# Pressure needed to reach a target lattice parameter a in Sr2HfSnO6 (C2/m)

The task is to find the pressure at which Sr2HfSnO6 (C2/m) has a lattice parameter a of 9.967 Å, to within 0.005 Å. The calculations use PBE in VASP 6.6.1. Keep in mind that runs exist only for 0, 1.5, 3 and 4.5 GPa, so the answer must be one of these settings.

The first run, at 0 GPa, gives 10.031 Å. The value so far is too high. Since pressure usually shortens the lattice parameters, the next setting to try is 1.5 GPa, which gives 9.998 Å. A straight line through the last two runs reaches the target at about 2.9 GPa. The nearest available setting is 3 GPa, which gives 9.966 Å. The value is within the tolerance, which completes the search after three runs.